Screening crystals that contain boron by formation energy

Among 8 crystals that contain boron, we look for one with a formation energy of 0.74 eV/atom, to within 0.05 eV/atom. Candidates are calculated one after another with PBE+D3(BJ) in GPAW. The following table lists the mean nearest-neighbour distance of each candidate, known from earlier calculations.

```
candidate  structure  mean nearest-neighbour distance (Å)
AlB3P4         P-6m2                                 1.98
AlB3Sb4        P-6m2                                 2.34
ScB5P6          Amm2                                 1.90
B5SbN6           R32                                 1.53
AlB3As4        P-6m2                                 2.08
InB7P8         P-6m2                                 1.90
AlBAs2         P-6m2                                 2.19
InB5N6           R32                                 1.52
```

For crystals that contain boron, earlier results indicate that the formation energy is mostly higher where the mean nearest-neighbour distance is larger. The choice of candidates follows this trend. The search begins with InB5N6, which gives -0.69 eV/atom. Too low, so a larger mean nearest-neighbour distance is chosen: AlBAs2, at 2.19 Å. Result: 0.74 eV/atom. The result is within the tolerance, so this is the crystal that was looked for.